### Screening crystals of space group Cmmm by mean nearest-neighbour distance

The question is which of these 11 crystals of space group Cmmm has a mean nearest-neighbour distance of 2.5096 Å, within 0.0090 Å. The mean nearest-neighbour distance is calculated with EAM in LAMMPS, one candidate at a time.

Here is the mean atomic mass for all candidates, which was known beforehand.

```
candidate	mean atomic mass (u)
ZrTa	136
Co3Ni2Pd5	83
Al5Ni	32
TaW4Mo3	151
FeCo3	58
TaMo3	117
Fe2CoNi	57
Co3Pd	71
Fe4Co3Ni	57
Fe2CoPt	91
Fe2CoPd	69
```

The choice follows a trend seen in earlier results for crystals of space group Cmmm: those with a higher mean atomic mass mostly have a larger mean nearest-neighbour distance as well. I started with TaW4Mo3 and got a mean nearest-neighbour distance of 2.7391 Å. The last result lies above the target. Going to a lower mean atomic mass, the choice is Fe2CoPt with 91 u, giving 2.5585 Å. A linear estimate from the last two points places the target near a mean atomic mass of 75 u. The nearest candidate left is Co3Pd (71 u), which gives 2.5863 Å. This run on Co3Pd did not follow the expected trend, so the mean atomic mass is not the only thing that counts. The search continues. To bring the value down, the next candidate has a lower mean atomic mass: Fe4Co3Ni (57 u). The result is 2.4560 Å. A straight line through the last two results puts the target at a mean atomic mass of about 63 u. Of the remaining candidates, FeCo3 comes closest with 58 u, and it gives 2.5096 Å. The value is acceptably close to 2.5096 Å, which makes this crystal the answer.